The question is which biaxial strain in the (001) plane brings the density of WMo3O12 (Pm) to 5.602 g/cm³, within 0.007 g/cm³. Runs with r2SCAN+rVV10 in the unnamed plane-wave code are used to find it. The available runs cover the settings -2.4, -1.2, 0, +1.2 and +2.4 %. No other setting can be run.

Starting at 0 %, the calculation returns 5.590 g/cm³. The value obtained so far was too low. It is known that stretching a crystal usually lowers its density. The next run therefore used -2.4 %, on the side this points to. It gave 5.643 g/cm³. The runs at -2.4 % and 0 % enclose the target. The intermediate setting -1.2 % gives 5.623 g/cm³. The target of 5.602 g/cm³ is not reached within the tolerance by any available setting. It lies between the results for -1.2 % and 0 %, which are neighbours in the range. The result for 0 % is nearer, at 5.590 g/cm³. A linear estimate puts the target at about -0.4 %.